Task: among 12 crystals of the WC type, find one with a volume per atom of 14.06 Å³ (tolerance 0.50 Å³). Method: LDA, in VASP 6.6.1, one candidate per run. Known in advance, the mean atomic mass of every candidate:

```
candidate  mean atomic mass (u)
AgRh                        105
PtSe                        137
ReTc                        142
RhTc                        100
YSc                          67
CuO                          40
CoS                          45
RhMo                         99
CoO                          37
TiAu                        122
BiSb                        165
CdAu                        155
```

Trend for crystals of the WC type from earlier results: higher mean atomic mass, mostly larger volume per atom. The candidates are chosen accordingly.

1. First, CdAu. Result: 17.75 Å³.
2. The result exceeds the target. Next: TiAu, whose mean atomic mass is lower (122 u). Result: 16.07 Å³.
3. Above the target, so the choice moves to a lower mean atomic mass. AgRh (105 u) gives 14.62 Å³.
4. Linear estimate from the last two results: mean atomic mass about 98 u. Closest remaining candidate: RhMo, at 99 u. Result: 14.10 Å³.

The target is 14.06 Å³, and this crystal meets it. Total: four runs.